Search among crystals of two elements by shear modulus

Calculations with MACE-MPA-0 in MACE 0.3.16, done for one candidate at a time, are used to find which of 10 crystals of two elements has a shear modulus of 58.28 GPa, within 4.00 GPa. Known values of volume per atom, from earlier calculations, are collected in the table below for all candidates.

| candidate | structure | volume per atom (Å³) |
|---|---|---|
| MnFe2 | P-3m1 | 11.26 |
| EuSe | rock salt | 28.69 |
| Ba2Si3 | Imm2 | 30.28 |
| CoCu | WC type | 11.44 |
| Si3Sn5 | P3m1 | 29.42 |
| BaB6 | Pm-3m | 10.97 |
| Ta2W3 | C2/m | 16.88 |
| HfNb3 | P2/m | 19.20 |
| Zn3N2 | I4/mmm | 11.97 |
| TiGe | rock salt | 16.97 |

Earlier results for crystals of two elements show that those with a larger volume per atom mostly have a lower shear modulus. This guides the choice of candidates.

A first calculation, for TiGe, yields a shear modulus of 45.39 GPa.

With the value below the target, Zn3N2 is tried next for its smaller volume per atom of 11.97 Å³. The result is 32.52 GPa.

The result for Zn3N2 moved away from the target, against the rule of thumb, so the volume per atom is not all that counts. The search continues. The next candidate, BaB6, has a smaller volume per atom (10.97 Å³), as the last result was too low. It gives 122.19 GPa.

Too high. Moving to a larger volume per atom, the next choice is CoCu (11.44 Å³), which yields 59.22 GPa.

Since the result falls within the tolerance of the target, this crystal is the answer and the search ends.